# Finding the biaxial strain in the (0001) plane that gives MgZnSn2O6 (R3) a chosen in-plane stress

The aim here is to find the biaxial strain in the (0001) plane at which the in-plane stress of MgZnSn2O6 (R3) reaches 2.218 GPa, to within 0.500 GPa. This was done with calculations using MACE-MPA-0 in MACE. Because the available runs cover just -1.5, -0.75, +0.75 and +1.5 %, the question can only be answered to the resolution of these settings.

The search began with a run at -0.75 %, giving -2.515 GPa. It is known that more stretching needs more tensile stress. As the result up to this point was too low, this pointed towards +0.75 %, which gave 2.420 GPa.

This is close enough to 2.218 GPa to meet the tolerance, and so the search ended. If the runs are interpolated, a value of exactly 2.218 GPa would occur at roughly +0.689 %.